Finding the strain along [111] under uniaxial stress at which TiCo3 (Cu3Au type) has the wanted transverse strain

At which strain along [111] under uniaxial stress does TiCo3 (Cu3Au type) reach a transverse strain of 0.33 %, within 0.03 %? We settle this with PET-OMat-S calculations done in UPET 0.3.1. The setup allows runs at -1.5, -0.75, +0.75 and +1.5 % only, and nothing in between.

The first run, at −0.75 %, gives 0.15 %. Our current value was too low. Physics helps here: a crystal that is stretched in one direction usually shrinks across it. That fixes the side of the next setting, −1.5 %, and the run there gave 0.31 %. This result is inside the tolerance, so the search is complete.